# The band gap as a selection criterion for single layers

Target: a band gap of 0.706 eV, within 0.100 eV, among 13 single layers. Method: rSCAN in VASP 6.6.1, one candidate per run.

The table below summarises the mean nearest-neighbour distance for each candidate, taken from earlier calculations.

```
candidate,mean nearest-neighbour distance (Å)
Cd2AsBr,2.638
CuI,2.649
ZrTe2,2.932
ZrSe2,2.715
BiSbS3,2.738
Si3C5,1.582
GaSe,2.458
AlN,1.791
HfS2,2.538
GaSbTe2Se,2.821
BiSbSe3,2.864
GaTe,2.553
GaS,2.331
```

For single layers, earlier results suggest that the mean nearest-neighbour distance and the band gap mostly move in opposite directions. Candidates with a larger mean nearest-neighbour distance are therefore expected to have a smaller band gap.

The first candidate is BiSbS3, with a band gap of 1.082 eV.

The value is too high, so the search turns to a larger mean nearest-neighbour distance: BiSbSe3, at 2.864 Å, gives 0.889 eV.

Because the last result exceeds the target, ZrTe2 is taken next for its larger mean nearest-neighbour distance of 2.932 Å. Its result is 0.750 eV.

The deviation is within the tolerance. The crystal sought has therefore been found after three runs.